Among 13 crystals of three elements, a crystal with a density of 6.5 g/cm³ is sought, within a tolerance of 0.2 g/cm³. Each candidate is calculated in turn, with PBE+D3(BJ) in VASP 6.6.1.

The following table gives the known mean atomic mass of each candidate.

| candidate | mean atomic mass (u) |
|---|---|
| KTaO3 (cubic perovskite) | 53.61 |
| BeHF (R3m) | 9.67 |
| ZrHSe2 (P-3m1) | 62.54 |
| Li3HS (Pm-3m) | 10.78 |
| SrAlSi (P-6m2) | 47.56 |
| GeSb2Te4 (I-4m2) | 118.08 |
| Y2CF2 (P-3m1) | 45.56 |
| HfTeSe (P3m1) | 128.35 |
| Ga8Se3S5 (Pm) | 59.69 |
| Ga4Se3S (P3m1) | 68.48 |
| HfSiO4 (I4_1/amd) | 45.10 |
| Li2SnF3 (P3m1) | 31.60 |
| ZnIn2Te4 (I-4) | 115.06 |

In earlier work on crystals of three elements, crystals with a higher mean atomic mass have mostly shown a higher density. The next candidate is chosen with this in mind.

The first calculation, for ZnIn2Te4, yielded 5.8 g/cm³.

As the value is too low, the search moved to a higher mean atomic mass, choosing HfTeSe (128.35 u). The calculation gave 8.1 g/cm³.

The straight line through the two latest results met the target at a mean atomic mass of about 119.10 u, and GeSb2Te4, at 118.08 u, was the nearest candidate left. It gave 6.4 g/cm³.

The result matches the target of 6.5 g/cm³, so this is the crystal that was looked for. The search took three runs.